**Searching among crystals that contain niobium for a chosen elastic constant C33**

Which of 10 crystals that contain niobium has an elastic constant C33 of 328 GPa, within 9 GPa? The elastic constant C33 is calculated with PET-OMat-S in UPET, one candidate at a time. Earlier calculations provide the formation energy of each candidate, as listed below.

| candidate | formation energy (eV/atom) |
|---|---|
| TiNbAl2Cu4 (P4/mmm) | -0.2029 |
| ScNbGe4 (I422) | -0.1620 |
| NbCuRhRu (P4mm) | -0.1850 |
| Zr2Nb4C3 (P-3m1) | -0.5334 |
| Nb3Mo3CN5 (P4mm) | -0.5854 |
| Nb2Co3Ru (P6_3/mmc) | -0.1615 |
| Cs3NbAl2Ge3 (P-62m) | 0.1610 |
| Nb2Al3Ni (P6_3/mmc) | -0.5061 |
| NbAl2Ni (I-4m2) | -0.2756 |
| Zr4NbCrN6 (P-3m1) | -1.4316 |

For crystals that contain niobium, earlier work suggests a general tendency: where the formation energy is higher, the elastic constant C33 is mostly lower. The search makes use of this. Beginning with Cs3NbAl2Ge3, the elastic constant C33 is found to be 37 GPa. The last result lies below the target, which points to a crystal with a lower formation energy. Nb3Mo3CN5, at -0.5854 eV/atom, produces 573 GPa. Linear estimation gives a formation energy of about -0.2442 eV/atom for the target. Among the candidates left, NbAl2Ni lies nearest at -0.2756 eV/atom, and its result is 177 GPa. A linear estimate from the last two results gives a formation energy of about -0.3937 eV/atom. Nb2Al3Ni is nearest among those left. Its formation energy is -0.5061 eV/atom, and it gives 290 GPa. The target should lie near a formation energy of -0.5836 eV/atom, by a straight line through the last two results. Zr2Nb4C3 has -0.5334 eV/atom, the nearest value left. The calculation gives 330 GPa. With this value close to 328 GPa, the search has found its crystal after five runs.